Selecting a crystal with a prescribed Debye temperature from crystals of two elements

The task is to identify which of 15 crystals of two elements reaches a Debye temperature of 201.2 K within 10.0 K. Calculations with PBEsol in VASP treat one candidate at a time. The table below lists the volume per atom of every candidate, taken from earlier calculations.

```
candidate            volume per atom (Å³)
TaGe (rock salt)                   17.568
ZrMo2 (cubic Laves)                17.829
ScS (NiAs type)                    17.410
CrN (I4/mmm)                        8.441
MnCo (CsCl type)                   11.072
InC (rock salt)                    13.540
YHg2 (P6/mmm)                      23.099
RbO (Immm)                         21.685
ZnO (P4_2/mnm)                     12.408
TiAs (rock salt)                   16.834
HfCd (P4/nmm)                      20.602
NbRh (P4/mmm)                      15.307
NiO (rock salt)                     8.694
ScP (rock salt)                    18.128
NiGe2 (fluorite)                   15.173
```

For crystals of two elements, earlier results indicate that the volume per atom and the Debye temperature mostly move in opposite directions: a larger volume per atom tends to accompany a smaller value of Debye temperature. The choice of candidates follows this. The calculation for MnCo, taken first, yields 543.2 K. This result is too high, so the next candidate has a larger volume per atom: HfCd, with 20.602 Å³. It gives 215.2 K. A straight line through the last two results places the target at a volume per atom of about 21.009 Å³. Of the remaining candidates, RbO comes closest with 21.685 Å³, and it gives 202.1 K. This crystal matches the target 201.2 K, so the search stops here after three runs.